It is to be determined at which biaxial strain in the (010) plane a mean nearest-neighbour distance of 2.475 Å ± 0.001 Å is obtained for Pt2SiGe (Pmn2_1). PBE calculations are run in VASP 6.6.1 for this. Runs can be performed at the following settings only: -1.5, -0.75, 0, +0.75 and +1.5 %.

The search is started at 0 %, where 2.480 Å results. The value is too high. Since the direction is not yet known, −1.5 % is tried next, and 2.488 Å is obtained. From a straight line through the last two results, the target is expected near +0.94 %. The run is made at +0.75 % and gives 2.476 Å. Since the tolerance is satisfied, the search stops at this point, after three runs.